# Setting the strain along [010] under uniaxial stress for a target density in HfGeO4 (Cmmm)

Which strain along [010] under uniaxial stress brings the density of HfGeO4 (Cmmm) to 7.69 g/cm³, give or take 0.01 g/cm³? Runs with MACE-MPA-0 in MACE 0.3.16 settle it. The available runs cover -0.75, 0, +0.75 and +1.5 % and nothing in between.

Starting from −0.75 %, the calculation gives 7.84 g/cm³. So far the result is too high, and stretching a crystal usually lowers its density. That points the search toward 0 %, where the value becomes 7.79 g/cm³. Drawing a straight line through the last two points puts the target near +1.50 %. The closest setting we can use is +1.5 %, and it yields 7.69 g/cm³. That meets the target: at +1.5 %, the value is 7.69 g/cm³, after three runs in all.

Listed below, in order of execution, are the runs that the text has just walked through.

| strain (%) | density (g/cm³) |
|---|---|
| −0.75 | 7.84 |
| 0 | 7.79 |
| 1.5 | 7.69 |